### A search of crystals that contain barium by minimum direct gap

I used HISS in the unnamed code to find which of 10 crystals that contain barium reaches a minimum direct gap of 6.448 eV. The tolerance was 0.200 eV, and each run covered one candidate. The geometries come from an earlier relaxation with HSE06. That is not the method behind the values here. For all candidates, the mean atomic mass is known beforehand:

| candidate | structure | mean atomic mass (u) |
|---|---|---|
| Ba3ZnN2O | P4/mmm | 74.48 |
| BaMoO4 | I4_1/a | 49.55 |
| BaSrGe2O6 | Fm-3m | 46.62 |
| BaSrPb2O6 | Imm2 | 73.53 |
| BaTiS4 | C2/c | 52.24 |
| Ba3MoO6 | C2/m | 60.39 |
| Ba2Al3GaO8 | P3 | 39.52 |
| Ba2ScAl3O8 | P3 | 37.75 |
| Ba2GaIn3O8 | P3 | 58.35 |
| Ba2ZnAsN | P2_1/m | 85.79 |

Earlier results tell us something about crystals that contain barium. When the mean atomic mass is higher, the minimum direct gap is mostly smaller. I relied on that.

Ba3ZnN2O came first. Its minimum direct gap is 1.620 eV.

That is too low. So the next candidate has a lower mean atomic mass: Ba2Al3GaO8, at 39.52 u. It gives 6.428 eV.

This is the one. The search among the crystals stops here.